For SiGe (zinc blende), find the share of Si replaced by Sn at which the density comes to 3.81 g/cm³ within 0.07 g/cm³. Each run is a calculation with PBE in CP2K. Results can be obtained for 0, 25, 50, 75 and 100 %, and for no other settings.

Run one is made at 100 % and gives 5.26 g/cm³. Result of the first run: too high, at an extreme setting. That leaves the settings on one side only. Next: 50 %, which gives 4.70 g/cm³. Not far enough yet, so the search continues past the last setting to 0 %, with 3.80 g/cm³. Here the result meets the target of 3.81 g/cm³ within the tolerance, and the search is finished.